# Tuning the band gap of Sc2AlInN4 (Pmm2) by biaxial strain in the (001) plane

To determine the biaxial strain in the (001) plane that gives Sc2AlInN4 (Pmm2) a band gap of 1.08 eV (within 0.01 eV), I performed calculations with PBEsol in VASP. The available data are limited to the settings -2.4, -1.6, -0.8 and 0 %.

A first calculation at 0 % yields 1.19 eV. I began at one end of the range of settings, and the result there was too high. All remaining candidates lie on the opposite side, so the second run uses −1.6 %. It gives 1.08 eV. That is close enough to 1.08 eV, and the search is complete.